Finding the biaxial strain in the (0001) plane at which ZrSe2 (CdI2 type) reaches a given volume per atom

We wish to determine the biaxial strain in the (0001) plane for which ZrSe2 (CdI2 type) has a volume per atom of 26.29 Å³, allowing a tolerance of 0.08 Å³. Each trial is a calculation with r2SCAN+rVV10, carried out in VASP 6.6.1. Only the settings 0, +1, +2 and +3 % may be used for runs. Intermediate values are not accessible.

We begin at 0 %, which yields 25.69 Å³. We know from physics that stretching a crystal usually gives it more volume. With the present value too low, the appropriate next setting is +2 %, and the calculation there gives 26.46 Å³.

Since the target is bracketed by the runs at 0 % and +2 %, the next run is at +1 %, between the two. It gives 26.08 Å³. The search ends without a suitable setting. The results for +1 % and +2 %, which are adjacent settings, lie on either side of 26.29 Å³, yet neither is within the tolerance. Of the two, +2 % comes closest, giving 26.46 Å³. Interpolating linearly between them, one would reach the target at about +1.6 %.